Target: exciton binding energy of FeC5O5 (C2/c) equal to 2.61 eV (tolerance 0.03 eV). Varied: pressure. Method: HSE06+BSE, VASP. The calculations use structures previously relaxed with HSE06+D3. The data set contains runs at 0, 1, 2 and 3 GPa and at no other settings.

Starting value: 2.95 eV at 0 GPa. Result of the first run, at an extreme setting: too high. Settings on one side are therefore excluded, and 2 GPa is run next. It gives 2.55 eV. Target bracketed by 0 GPa and 2 GPa. Next run at 1 GPa: 2.71 eV. The search ends without a match. The target 2.61 eV lies between the results for the adjacent settings 1 GPa and 2 GPa, and both are outside the tolerance. 2 GPa comes closest (2.55 eV). A straight line between the two results gives about 1.6 GPa.

For reference, the complete list of runs follows, ordered by time of execution.

\begin{tabular}{lr}
\hline
pressure (GPa) & binding energy of the lowest direct exciton (eV) \\
\hline
0 & 2.95 \\
2 & 2.55 \\
1 & 2.71 \\
\hline
\end{tabular}